Among 12 crystals of three elements, I look for a band gap of 2.8 eV within 0.2 eV. Each candidate is calculated in turn with PBE+D2 in ABINIT. Before these calculations, I relaxed the crystal structures with a different method, PBE.

Each candidate's mean atomic mass is known in advance, as listed in the following table.

| candidate | structure | mean atomic mass (u) |
|---|---|---|
| YAl3O6 | R3 | 26.6 |
| GaInN2 | P3m1 | 53.1 |
| YGaN2 | P3m1 | 46.7 |
| Sc3InN4 | P-43m | 38.2 |
| ScAl3O6 | R3 | 22.2 |
| NaHO | Cmcm | 13.3 |
| K3SO2 | P3 | 30.2 |
| GaAlN2 | P3m1 | 31.2 |
| MgGeN2 | R-3m | 31.2 |
| ZnCdTe2 | P-4m2 | 108.2 |
| ZnCdSe2 | P-4m2 | 83.9 |
| CdZnS2 | P-4m2 | 60.5 |

Earlier results for crystals of three elements show that those with a higher mean atomic mass mostly have a smaller band gap. I use this trend to guide the choice of the next candidate. I start with ZnCdTe2, whose band gap comes out as 0.7 eV. With the result below the target, I move to CdZnS2, whose mean atomic mass of 60.5 u is lower. The calculation gives 1.4 eV. Since the value is too low, the next candidate should have a lower mean atomic mass. I take Sc3InN4 (38.2 u), which yields 2.2 eV. A straight line through the last two results puts the target at a mean atomic mass of about 21.5 u. Of the remaining candidates, ScAl3O6 (22.2 u) comes closest and gives 5.1 eV. Too high. A crystal with a higher mean atomic mass comes next, namely GaAlN2 at 31.2 u, which gives 2.7 eV. This crystal matches the target of 2.8 eV within the tolerance, so it is the one I was looking for. The search took five runs.